The aim was to find the pressure at which the density of IrO2 (rutile) reached 12.24 g/cm³, within 0.01 g/cm³. This was determined by calculations with LDA in SIESTA 5.4.2. The runs were restricted to the following settings: 0, 1.5, 3 and 6 GPa.

The search began at 0 GPa, where the calculation gave 12.12 g/cm³. 1.5 GPa was tried next and gave 12.18 g/cm³. It had been chosen because the value was too low and because pressure raises the density. A linear estimate from the last two runs gave about 3.0 GPa, and the calculation was therefore made at 3 GPa, the nearest setting, yielding 12.24 g/cm³. This lay within the tolerance, and no further settings were tried.